## Which of the crystals of four elements comes closest to the wanted effective hole mass

This page tracks a search through 9 crystals of four elements for an effective hole mass of 0.59 mₑ within 0.06 mₑ, with each candidate calculated separately in VASP 6.6.1 at the LDA level.

The table below collects the band gap for every candidate, taken from earlier calculations.

| candidate | structure | band gap (eV) |
|---|---|---|
| HfGeSn2O8 | P-1 | 2.1 |
| Na2Bi2Se3S | Imm2 | 0.5 |
| Mg3Zn4CdS8 | Pm | 2.1 |
| Al2GaInS6 | R3 | 1.7 |
| Mg2SiSnN4 | I-4 | 2.3 |
| AlGa2In3P6 | Cm | 1.0 |
| Zr2HfTiO8 | Pmm2 | 2.7 |
| ZnCd3Te2Se2 | Cmm2 | 0.4 |
| AlGa2In2As5 | Cm | 0.3 |

To pick candidates, we rely on what earlier results for crystals of four elements show: those with a larger band gap mostly also have a larger effective hole mass.

The first candidate is Zr2HfTiO8, and its effective hole mass comes out as 1.53 mₑ. Because the result is too high, we choose AlGa2In3P6 next, whose band gap of 1.0 eV is smaller. Its value is 0.19 mₑ. Drawing a straight line through the two latest results suggests a band gap of roughly 1.5 eV. The closest remaining crystal is Al2GaInS6, at 1.7 eV, which yields 0.62 mₑ. This crystal therefore fulfils the search, which ends after three runs.